## Search among crystals that contain molybdenum for a specified shear modulus

The aim is to find which of 12 crystals that contain molybdenum has a shear modulus of 46.9 GPa, to within 5.0 GPa. The shear modulus is calculated for one candidate at a time with PET-MAD-S 1.6 in UPET.

The candidates and their formation energy, as obtained in earlier calculations, are tabulated below.

| candidate | structure | formation energy (eV/atom) |
|---|---|---|
| NbMo3 | Cmmm | −0.032 |
| Ta2Mo2CN | P2/m | −0.549 |
| TaMoN2 | Pnnm | −0.838 |
| WMoC | Pca2_1 | −0.102 |
| TaMoC2 | P-6 | −0.090 |
| MoPb2 | P6_222 | 0.735 |
| MoSiC2 | P-4m2 | 0.317 |
| TiTaMo2 | P2/m | −0.103 |
| TaMoAs3 | C2/m | −0.398 |
| NbMo2N3 | P-6m2 | −0.724 |
| Nb7Mo | I4/mmm | −0.021 |
| WMoC | I-4m2 | −0.015 |

Among crystals that contain molybdenum, a higher formation energy has mostly gone with a lower shear modulus in earlier results. This trend is used to choose which candidate to try. A first calculation, for NbMo2N3, returns 180.9 GPa. Since the result is above the target, MoSiC2 is chosen next for its higher formation energy of 0.317 eV/atom. Its result is 56.1 GPa. The result lies above the target. The next choice, MoPb2, has a higher formation energy of 0.735 eV/atom and gives 48.1 GPa. This crystal is therefore the one being looked for.